The task is to identify, among 13 crystals that contain silicon, one with a band gap of 8.0 eV within 0.2 eV. Calculations with PBE0@PBE in GPAW are carried out for one candidate at a time. All calculations start from structures that had previously been relaxed with PBEsol.

The mean atomic mass of each candidate is already known and is listed in the following table.

```
candidate     structure  mean atomic mass (u)
Li4SiO4            Cmcm                  13.3
ZrSi2N4              Cc                  29.1
Rb2SiF6           Fm-3m                  34.8
Si2Ge              Imma                  42.9
Si5SnC6            P31m                  27.6
MgSiS3              R-3                  29.7
SiSnS3              R3c                  48.6
SiGeO4            F-43m                  27.5
LiSiBS4             I-4                  24.9
HfPtSi     half-Heusler                 133.9
SiSn3O8              C2                  42.7
Si3GeO8            Pmmm                  23.7
Si2P2O           Cmc2_1                  26.8
```

For crystals that contain silicon, a higher mean atomic mass has mostly been accompanied by a smaller band gap in earlier results. This relation is used to direct the search. The first candidate is Si2P2O, whose band gap comes out as 2.7 eV. The result lies below the target. Accordingly, Li4SiO4 was selected, whose mean atomic mass of 13.3 u is lower. Its calculation yielded 8.0 eV. This crystal is therefore the one sought, and the search is concluded after two runs.